For Sn3Se4S2 (single layer), we look for the share of Sn replaced by Ge at which the electron affinity comes to 5.42 eV, within 0.02 eV. Each run is a calculation with HSE06 in VASP. These calculations start from structures that had been relaxed with PBEsol, not with the method used for the values themselves. Calculations are available only at the following settings: 0, 33.3, 50 and 83.3 %.

The first run, at 0 %, gives 5.02 eV. Since the first run already sat at one end of the range of settings and its value was too low, the remaining candidates all lie on one side of it. Of these, 50 % comes next, and it gives 5.32 eV.

The direction was right, but the step was too small. A run further on, at 83.3 %, gives 5.42 eV. That is close enough to 5.42 eV, and the search stops after three runs.